### Finding the share of Y replaced by Sc that gives YSb (rock salt) a desired lattice parameter b

At which share of Y replaced by Sc does the lattice parameter b of YSb (rock salt) come to 4.3153 Å, within 0.0100 Å? We settle this by calculations with MACE-MPA-0 in MACE 0.3.16. Calculations are available only at the following settings: 0, 33.3, 66.7 and 100 %.

We begin at 66.7 % and obtain 4.2386 Å.
Being below the target, this result calls for a second run to find the trend. At 100 % we obtain 4.1660 Å.
Following a straight line through the previous two results leads to about 32 %, so the next run is at 33.3 %. It gives 4.3183 Å.
This is close enough to 4.3153 Å to end the search, which took three runs in total.